For SiGe4SnPb2 (Amm2), which biaxial strain in the (010) plane gives a volume per atom of 29.09 Å³? A result within 0.04 Å³ counts. We find out with SevenNet-l3i5 in SevenNet. Only a fixed set of settings can be run: -1.5, -0.75, 0, +0.75 and +1.5 %.

The first run, at -1.5 %, gives 28.66 Å³.

With the value too low, we look to what we know: stretching a crystal usually gives it more volume. This points to -0.75 %, which gives 28.84 Å³.

Draw a straight line through the last two results. It hits the target near +0.29 %. We run at 0 %, the closest setting we have, and get 29.01 Å³.

That step went the right way, but not far enough. The next run is at +1.5 %, further on. It gives 29.39 Å³.

The results at 0 % and +1.5 % fall on either side of the target. We try +0.75 %, which lies between them, and get 29.20 Å³.

The settings 0 % and +0.75 % are neighbours, and the target of 29.09 Å³ lies between their results. Neither result is within the tolerance, though. The closest is 0 %, with 29.01 Å³. A straight line between the two results reaches the target at about +0.32 %.